Our aim is a density of 7.75 g/cm³ for Ba2TaBiO6 (R-3), within 0.01 g/cm³, by choosing the biaxial strain in the (10-10) plane. We find the right setting through PET-OMat-S calculations done with UPET. For this question, results are available only for -2, -1, 0, +1 and +2 %.

The first run, at -1 %, gives 7.86 g/cm³.

The result is too high. Physics helps with the next choice here: stretching a crystal usually lowers its density. Following this, we move to +1 %, which gives 7.75 g/cm³. This value is close enough to the target, so the search is finished.